Target minimum optical phonon frequency across crystals that contain gallium

This search looks for a minimum optical phonon frequency of 40.61 cm⁻¹, within 2.00 cm⁻¹, among 10 crystals that contain gallium, calculating one candidate at a time with PET-OMat-S in UPET.

From earlier calculations, the candidates have the following bulk moduli:

| candidate | structure | bulk modulus (GPa) |
|---|---|---|
| ScAlGa6N8 | C2/m | 205 |
| AlGa2AsN2 | P3m1 | 106 |
| AlGaW6 | Pm-3 | 252 |
| Sc7GaN8 | P2/m | 194 |
| Al2GaIn2P5 | Cm | 71 |
| GaIn3Sb4 | Cm | 37 |
| GaInCo6N2 | P4/mmm | 187 |
| Ta2GaFe3 | P6_3/mmc | 193 |
| GaInBN3 | Imm2 | 190 |
| GaAuTe2 | R-3m | 56 |

Within crystals that contain gallium, earlier results indicate that the minimum optical phonon frequency is mostly higher where the bulk modulus is higher. This guides which candidate comes next.

The first run, on ScAlGa6N8, yields 103.10 cm⁻¹. The value exceeds the target, which points to a lower bulk modulus. GaAuTe2, with 56 GPa, gives 41.80 cm⁻¹. GaAuTe2 meets the target with 41.80 cm⁻¹, after two runs.